Using PBE in the unnamed code, the strain along [010] under uniaxial stress was adjusted from run to run to bring the density of Ta2O5 (Cmmm) to 7.498 g/cm³, within 0.006 g/cm³. The available settings are limited to -2, -1, 0, +1 and +2 %.

The search begins at +2 %, which yields 7.371 g/cm³.

The value so far is too low. Since stretching a crystal usually lowers its density, the next run used 0 %, which gave 7.434 g/cm³.

Drawing a straight line through the last two results puts the target near −2.0 %. At −2 %, the nearest setting available, the value is 7.500 g/cm³.

The value is accepted, being within the tolerance, and the search ends.